Finding the share of Ga replaced by In that gives GaAlP2 (R3m) a target mean nearest-neighbour distance

This search looks for the share of Ga replaced by In that brings the mean nearest-neighbour distance of GaAlP2 (R3m) to 2.3584 Å within 0.0020 Å, using UPET with PET-OMat-S+D3(BJ). The set of settings that can be run is fixed to 0, 33.3, 66.7 and 100 %.

The first run, at 100 %, gives 2.4008 Å.
With the first run at the end of the range already too high, every remaining candidate lies on one side. The workflow picks 33.3 % and obtains 2.3685 Å.
Going by a straight line through the two latest results, the target should be at roughly 12 %. So we take 0 %, the nearest available, and obtain 2.3579 Å.
That is close enough to 2.3584 Å, and the search ends after three runs.